The aim is to find, among 16 films that contain zinc, one whose ionisation energy is 6.5 eV within 0.1 eV. Candidates are done one at a time, with r2SCAN in VASP 6.6.1. The table below gives the band gap of each candidate, taken from earlier calculations.

| candidate | crystal structure | film | band gap (eV) |
|---|---|---|---|
| ZnHgTeS(11-20) | P3m1 | 4.3 Å | 2.373 |
| MgZn4Te5(11-20) | R3m | 4.3 Å | 2.527 |
| ZnCdHgTe3(100) | Imm2 | 9.0 Å | 1.427 |
| Zn2TeSe(11-20) | P3m1 | 4.2 Å | 3.203 |
| SrCaZn4P4(010) | C2/m | 8.0 Å | 1.622 |
| Sr4MgZnN4(100) | Cmmm | 5.4 Å | 0.509 |
| Zn2AgBO4(100) | I-42m | 4.7 Å | 1.494 |
| ZnIn2Se4(101) | I-42m | 10.2 Å | 1.445 |
| Zn2CdO3(110) | Cmc2_1 | 10.1 Å | 1.099 |
| ZnF2(001) | rutile | 4.7 Å | 4.513 |
| ZnCdTeSe(11-20) | R3m | 4.3 Å | 2.491 |
| Ta2ZnO6(100) | P4_2/mnm | 7.1 Å | 3.558 |
| CaZnO2(11-20) | R-3m | 8.0 Å | 1.815 |
| MgZnSeS(11-20) | P3m1 | 6.0 Å | 3.224 |
| TiZnO3(0001) | R-3 | 13.8 Å | 3.553 |
| ZnAsS(010) | Pnma | 3.7 Å | 1.234 |

The candidates are films that contain zinc. In earlier results for such crystals, a larger band gap mostly went with a higher ionisation energy. This rule guides the search.

The first calculation, for Zn2CdO3(110), gives 5.8 eV. That is too low. The next candidate has a larger band gap. It is SrCaZn4P4(010), at 1.622 eV, and it gives 4.2 eV. SrCaZn4P4(010) moved the result the wrong way despite its band gap. The band gap does not decide everything. The search continues. As the value fell short of the target, the next candidate was Ta2ZnO6(100), whose band gap was larger at 3.558 eV. The result was 7.7 eV. The linear estimate from the last two results is a band gap of about 2.894 eV. Among the remaining candidates, Zn2TeSe(11-20) is nearest, with 3.203 eV. The result is 6.0 eV. A linear estimate from the last two results gives a band gap of about 3.307 eV. The nearest remaining candidate is MgZnSeS(11-20), with 3.224 eV. Its result is 6.3 eV. Since this falls short of the target, the search moves to a larger band gap. TiZnO3(0001) has 3.553 eV and gives 6.6 eV. Its value meets the target of 6.5 eV. This is the crystal that was looked for.